A crystal with a density of 5.06 g/cm³, within a tolerance of 0.20 g/cm³, is sought among 12 crystals of space group P4/mmm. Calculations are performed one crystal at a time, with r2SCAN+D3(BJ) in VASP 6.6.1. The candidates and their previously known mean atomic masses are as follows.

```
candidate   mean atomic mass (u)
Rb2CdCl2F2                 56.03
Na2CdCl2F2                 38.18
CsLaPb2O6                  78.22
Cs2CdCl2F2                 69.59
K2SrH2Br2                  46.81
K2CdCl2F2                  42.79
LiAgCl2                    46.43
HgPbF6                     65.22
CaAg2H2Cl2                 46.96
GaAuO2                     74.67
GaInS2                     62.17
SnPb                      162.95
```

Earlier results for crystals of space group P4/mmm show that those with a higher mean atomic mass mostly have a higher density. This is used to guide the choice of candidates.

1. Starting with CsLaPb2O6, a value of 8.38 g/cm³ was obtained.
2. As the last result is too high, Na2CdCl2F2, with a lower mean atomic mass (38.18 u), was calculated next and gave 2.70 g/cm³.
3. Joining the last two results by a straight line, the target corresponds to a mean atomic mass of approximately 54.82 u. The calculation for Rb2CdCl2F2, the nearest remaining candidate at 56.03 u, gave 3.53 g/cm³.
4. A linear estimate from the last two points places the target near a mean atomic mass of 88.93 u. The closest remaining candidate is GaAuO2, at 74.67 u, which yielded 9.49 g/cm³.
5. A straight line through the last two results put the target at a mean atomic mass of about 60.82 u. Of the remaining candidates, GaInS2 came nearest (62.17 u) and gave 5.19 g/cm³.

This crystal reproduces 5.06 g/cm³ within the tolerance and is therefore the one that was looked for.